Setting the mean nearest-neighbour distance of NiSi (Pnma) by pressure

Objective: find the pressure at which the mean nearest-neighbour distance of NiSi (Pnma) reaches 2.285 Å, within 0.002 Å. Method: PBE calculations in Quantum ESPRESSO. Calculations can be carried out for 0, 2.5, 5 and 10 GPa only, and at no other setting.

The first run, at 0 GPa, gives 2.288 Å. Pressure usually brings the atoms closer together. With the value too high, this points to 5 GPa as the next setting. Result: 2.272 Å. With the target between the results at 0 GPa and 5 GPa, the intermediate setting 2.5 GPa is run next and gives 2.280 Å. The results for the adjacent settings 0 GPa and 2.5 GPa enclose 2.285 Å, yet each lies outside the tolerance. The closest result belongs to 0 GPa and amounts to 2.288 Å. Joining the two results by a straight line gives an estimate of about 0.9 GPa for the target.